# Sifting through crystals of space group I-42m in pursuit of a given bulk modulus

Here the search runs over 14 crystals of space group I-42m: the aim is a bulk modulus of 33 GPa, within 2 GPa, and each candidate is calculated on its own with r2SCAN in the unnamed plane-wave code.

Previous calculations supply the mean nearest-neighbour distance of all the candidates, gathered in the table below.

```
candidate,mean nearest-neighbour distance (Å)
GaCd2CuS4,2.363
ZnCu2GeS4,2.274
Ga2HgTe4,2.683
ZnGa2SiAs4,2.399
ZnCu2GeTe4,2.580
Ca2GaAgSe4,2.562
K2AlInTe4,2.916
Cu2ZnSnS4,2.320
AlCu2AgTe4,2.590
ZnCu2GeSe4,2.406
Th4As3PTe4,3.087
In2HgTe4,2.828
TaCu3S4,2.295
Cu2HgSiSe4,2.381
```

The choice is guided by what earlier results show for crystals of space group I-42m: those with a larger mean nearest-neighbour distance mostly have a lower bulk modulus.

The first candidate is Ca2GaAgSe4, with a bulk modulus of 42 GPa.

The last result is too high. Going to a larger mean nearest-neighbour distance means Ga2HgTe4, with 2.683 Å, and its result is 32 GPa.

This is the crystal being sought, so the search ends here.